Of 11 crystals that contain zirconium, one with an effective hole mass of 1.205 mₑ, within 0.050 mₑ, is sought. Each candidate is calculated in turn with LDA in GPAW 26.7.0. The geometries used here come from a relaxation with r2SCAN.

The table lists the minimum direct gap of each candidate as obtained in earlier calculations.

| candidate | minimum direct gap (eV) |
|---|---|
| SrZrAl2O6 (I-42m) | 2.77 |
| BaZrAl2O6 (I-42m) | 2.94 |
| Ba2ZrSnO6 (P4/mmm) | 2.51 |
| ZrPtGe (half-Heusler) | 1.78 |
| ZrSi2GeO8 (Cm) | 4.21 |
| ZrSi2GeO8 (P-1) | 2.47 |
| ZrBN2Cl (I-4m2) | 2.75 |
| ZrSiC2 (R3m) | 0.97 |
| BaSrZrHfO6 (P2/m) | 3.46 |
| ZrTiPb2O6 (P4/mmm) | 2.16 |
| Zr3Si5C8 (P-4) | 0.32 |

Earlier results for crystals that contain zirconium show that those with a larger minimum direct gap mostly have a larger effective hole mass. This guides the choice among the candidates.

The first candidate is ZrTiPb2O6. Its effective hole mass: 0.432 mₑ. Below the target, so the choice moves to a larger minimum direct gap. BaZrAl2O6 (2.94 eV) gives 0.970 mₑ. A straight line through the last two results puts the target at a minimum direct gap of about 3.28 eV. Nearest among those left: BaSrZrHfO6 (3.46 eV), which gives 1.224 mₑ. This crystal is the one sought, and the search ends.